For Si2GeSn (P3m1), the pressure is sought at which the lattice parameter a comes to 4.073 Å, within 0.004 Å. Each run is a calculation with r2SCAN in the unnamed plane-wave code. The set of settings at which calculations were possible is limited to 0, 1, 2 and 4 GPa.

The starting point is 4 GPa, for which the calculation returns 4.001 Å.

Given that the present result is too low, and given that pressure usually shortens the lattice parameters, the appropriate next setting is 1 GPa. It gives 4.052 Å.

A straight line through the preceding two runs meets the target at approximately -0.2 GPa. Since 0 GPa is the nearest setting available, the calculation is made there, giving 4.072 Å.

This value meets the target of 4.073 Å within the tolerance, so no further runs are required.